Screening sheets that contain hafnium for ionisation energy

Which of 9 sheets that contain hafnium has an ionisation energy of 5.7 eV, to within 0.1 eV? The ionisation energy is obtained candidate by candidate from PBE calculations in GPAW.

From earlier calculations, the candidates have the following values of mean nearest-neighbour distance.

```
candidate   mean nearest-neighbour distance (Å)
ZrHf2TiS8                                 2.510
HfTiSe2S2                                 2.519
Hf2SnSeS5                                 2.563
ZrHfTeSeS2                                2.636
Hf2SeS3                                   2.575
Hf2TeSe3                                  2.717
HfBrN                                     2.347
ZrHf2TeSe5                                2.704
Zr3HfS8                                   2.562
```

Earlier results for sheets that contain hafnium show that those with a larger mean nearest-neighbour distance mostly have a lower ionisation energy. This trend guides the choice of candidates. The search begins with ZrHf2TiS8, whose ionisation energy comes out as 6.3 eV. As the result exceeds the target, the next candidate has a larger mean nearest-neighbour distance. This is ZrHfTeSeS2, at 2.636 Å, which gives 5.2 eV. A linear estimate from the last two results puts the target near a mean nearest-neighbour distance of 2.579 Å. The nearest remaining candidate is Hf2SeS3, at 2.575 Å, which yields 6.1 eV. The search ended without a match. The results so far and the rule that guided the search place the wanted crystal at a mean nearest-neighbour distance between 2.575 Å and 2.636 Å, but none of the untried candidates lies in that range. The closest result was that of Hf2SeS3, at 6.1 eV.